## Matching a wanted ionisation energy within films with (11-20) faces

Target: an ionisation energy of 5.975 eV within 0.090 eV, among 11 films with (11-20) faces. Each candidate is calculated in turn with PW91 in SIESTA 5.4.2. Before these calculations, each structure was relaxed with PBE.

For each candidate, the band gap from earlier calculations is as follows.

| candidate | crystal structure | film | band gap (eV) |
|---|---|---|---|
| GaInN2(11-20) | R3m | 6.8 Å | 0.86 |
| Sc3Al2BN6(11-20) | – | 9 Å, B at the surface | 0.79 |
| ScAlN2(11-20) | – | 9 Å, Al at the surface | 0.95 |
| ZnBeO2(11-20) | P3m1 | 7.4 Å | 2.62 |
| Zn5SeS4(11-20) | R3m | 3.9 Å | 3.18 |
| InBPN(11-20) | P3m1 | 5.1 Å | 0.42 |
| AlInSbAs(11-20) | R3m | 8.7 Å | 0.98 |
| Si5Ge(11-20) | P3m1 | 5.9 Å, H-capped | 1.54 |
| GaInP2(11-20) | R3m | 4.1 Å | 1.95 |
| Cd5Te2Se2S(11-20) | R3m | 6.7 Å | 1.59 |
| AlBN2(11-20) | P3m1 | 4.3 Å | 1.82 |

Among films with (11-20) faces, those with a larger band gap have mostly had a higher ionisation energy in earlier results, and the choice of candidates follows this.

The search starts with Zn5SeS4(11-20), whose ionisation energy comes out as 6.217 eV.

This is too high, so a crystal with a smaller band gap comes next: ZnBeO2(11-20), with 2.62 eV. It gives 5.965 eV.

The result is within the tolerance, and this crystal is the one sought.